Searching among crystals that contain magnesium for a wanted formation energy

Our question: among 9 crystals that contain magnesium, which one has a formation energy of -0.24 eV/atom, to within 0.06 eV/atom? Each candidate is calculated separately with PBEsol in SIESTA 5.4.2.

Earlier calculations give the volume per atom for every candidate, as shown in the following table.

```
candidate           volume per atom (Å³)
La2Mg7Cd (C222)                   26.340
Mg5Al3 (Amm2)                     19.928
MgS (rock salt)                   17.663
Ca2MgC3N6 (C2/m)                  13.125
Mg3Zn2CdTe6 (P3m1)                32.212
Mg4TlSb (R-3m)                    26.215
MgMoO3 (Cmcm)                      9.858
MgZn4CdS6 (R3m)                   21.111
MgCdTe2 (I-42d)                   33.602
```

Earlier results for crystals that contain magnesium show that those with a larger volume per atom mostly have a higher formation energy. We can use this to guide our choice.

The first candidate is Ca2MgC3N6, and its formation energy comes out as -0.96 eV/atom. To bring the value up toward the target, we try MgZn4CdS6, with a larger volume per atom of 21.111 Å³. The result is -0.83 eV/atom. Too low. The next candidate should have a larger volume per atom, so we take La2Mg7Cd, at 26.340 Å³, and get -0.02 eV/atom. A linear estimate from the last two results suggests a volume per atom of about 24.920 Å³. Among the crystals still left, Mg4TlSb is nearest, at 26.215 Å³. Its result is -0.14 eV/atom. The search is now finished, and it has not found the crystal we were after. From the rule behind the search and the values computed so far, the volume per atom should fall between 21.111 Å³ and 26.215 Å³. Checking the remaining candidates shows that none of them is in this range. The nearest result came from Mg4TlSb, at -0.14 eV/atom.